The target is a bulk modulus of 205.08 GPa, within 5.00 GPa. The candidates are 9 crystals that contain carbon. Each is calculated in turn with PET-OMat-S in UPET. The formation energy of every candidate is known from earlier calculations. It is shown below.

```
candidate	formation energy (eV/atom)
YNbCS (R3m)	-0.99
Si6GeC7 (R3m)	-0.16
Ti2MoCN2 (P3m1)	-1.08
Si5GeC4 (Imm2)	0.01
TiWCN (P3)	-0.56
Ni6Cu2C (Fm-3m)	0.00
TaSi4C5 (R3m)	-0.11
In5C3N (P6_3mc)	0.78
NbVC2 (Fd-3m)	-0.45
```

For crystals that contain carbon, formation energies and bulk moduli mostly move in opposite directions in earlier results. So a higher formation energy points to a lower bulk modulus. The choice follows this rule.

The search begins with TiWCN. It gives 253.48 GPa. Too high. The next candidate needs a higher formation energy. We take TaSi4C5, at −0.11 eV/atom. The result is 200.89 GPa. This crystal meets the target of 205.08 GPa. The search stops here.